## Tin-doped crystals that contain silicon: screening for a target substitution energy

Which of 13 tin-doped crystals that contain silicon has a substitution energy of 1.62 eV, within 0.10 eV? We calculate the substitution energy one candidate at a time with PET-OMat-S in UPET. Earlier calculations provide the distance to the site's neighbours of each candidate, listed below.

```json
[
  {"candidate": "WSi2", "crystal structure": "I4/mmm", "defect": "Sn-doped, cell of 27 atoms", "mean distance to neighbours (Å)": 2.7169},
  {"candidate": "TiFe4Si3", "crystal structure": "P4/mmm", "defect": "Sn-doped, cell of 32 atoms", "mean distance to neighbours (Å)": 2.4957},
  {"candidate": "Si7Ge3", "crystal structure": "R3m", "defect": "Sn-doped, cell of 30 atoms", "mean distance to neighbours (Å)": 2.5707},
  {"candidate": "W2Si3Ge", "crystal structure": "I4_1md", "defect": "Sn-doped, cell of 24 atoms", "mean distance to neighbours (Å)": 2.7565},
  {"candidate": "Si3Ge3As2P4", "crystal structure": "–", "defect": "Sn-doped, sheet, cell of 36 atoms", "mean distance to neighbours (Å)": 2.6845},
  {"candidate": "VCoSi", "crystal structure": "half-Heusler", "defect": "Sn-doped, cell of 24 atoms", "mean distance to neighbours (Å)": 2.4611},
  {"candidate": "NiSiAs", "crystal structure": "half-Heusler", "defect": "Sn-doped, cell of 24 atoms", "mean distance to neighbours (Å)": 2.5922},
  {"candidate": "Pt3SiGe", "crystal structure": "Cmcm", "defect": "Sn-doped, cell of 30 atoms", "mean distance to neighbours (Å)": 2.6974},
  {"candidate": "YSi3", "crystal structure": "I4/mmm", "defect": "Sn-doped, cell of 32 atoms", "mean distance to neighbours (Å)": 2.7529},
  {"candidate": "Zr5Si3", "crystal structure": "P6_3/mcm", "defect": "Sn-doped, cell of 32 atoms", "mean distance to neighbours (Å)": 3.0127},
  {"candidate": "HfSiO4", "crystal structure": "I4_1/amd", "defect": "Sn-doped, cell of 36 atoms", "mean distance to neighbours (Å)": 2.2173},
  {"candidate": "FeSi", "crystal structure": "CsCl type", "defect": "Sn-doped, cell of 32 atoms", "mean distance to neighbours (Å)": 2.4912},
  {"candidate": "Sr3SiO", "crystal structure": "Pnma", "defect": "Sn-doped, cell of 40 atoms", "mean distance to neighbours (Å)": 3.4751}
]
```

The choice follows a trend from earlier results for tin-doped crystals that contain silicon: where the distance to the site's neighbours is larger, the substitution energy is mostly lower. The search begins with Sn-doped Si7Ge3. Its substitution energy is 0.47 eV. The last value lies below the target, so the next candidate needs a smaller distance to the site's neighbours. We choose Sn-doped VCoSi (2.4611 Å), which gives 1.66 eV. This crystal is the one the search looks for, so it ends here.